# Selection by elastic constant C13 among crystals that contain gallium

From a set of 11 crystals that contain gallium, a crystal with an elastic constant C13 of 30 GPa, within 2 GPa, is to be found by successive PET-OMAD-S calculations with UPET 0.3.1.

Below, the candidates are given with the volume per atom known from earlier calculations.

| candidate | volume per atom (Å³) |
|---|---|
| Y2ScGaN4 (R3m) | 12.239 |
| GaMoAs (I4mm) | 14.918 |
| Ga5Sb2As2P (R3m) | 24.393 |
| Al2Ga4Sb3P3 (P3m1) | 24.293 |
| Al2GaAs3 (I-4m2) | 22.855 |
| Al2GaSb2P (P3m1) | 25.752 |
| Al2Ga3InN6 (P-4m2) | 11.694 |
| GaAlAs2 (P-4m2) | 22.836 |
| GaInTe2 (P4/mmm) | 26.860 |
| GaIn5N6 (P31m) | 14.763 |
| Ga2InBi2Sb (P3m1) | 32.635 |

In previous results for crystals that contain gallium, the volume per atom and the elastic constant C13 tend to move in opposite directions, so a larger volume per atom is taken to indicate a lower elastic constant C13 when candidates are selected. Al2Ga4Sb3P3 is calculated first and gives 33 GPa. A larger volume per atom is sought next because the value is too high, and Ga5Sb2As2P, with a volume per atom of 24.393 Å³, gives 31 GPa. This result is within the tolerance, so this crystal was identified as the one sought.